This search covers 11 crystals of space group Pm, and the aim is a band gap of 0.715 eV within 0.020 eV. Candidates are calculated one by one with LDA in PySCF. Before these calculations, all structures were relaxed with rev-vdW-DF2. For every candidate, the known mean atomic mass is given in the following table.

\begin{tabular}{lr}
\hline
candidate & mean atomic mass (u) \\
\hline
Ge2Sn2TeS3 & 76 \\
Sn4TeSeS2 & 93 \\
Sn4TeSe2S & 99 \\
Ge3SnSe2S2 & 70 \\
Ge7SnSe5S3 & 70 \\
SnPbSeS & 109 \\
Sn4Se3S & 93 \\
Ge3SnTeSe3 & 88 \\
SnPb3Te2Se2 & 144 \\
GeSnSeS & 76 \\
GeSnTeSe & 99 \\
\hline
\end{tabular}

Earlier results for crystals of space group Pm show that those with a higher mean atomic mass mostly have a smaller band gap, and this guides the choice. A first calculation, for Ge2Sn2TeS3, yields a band gap of 0.378 eV. This is too low, so a crystal with a lower mean atomic mass is next: Ge3SnSe2S2, with 70 u. It gives 0.705 eV. That value lies close enough to 0.715 eV, and this crystal ends the search after two runs.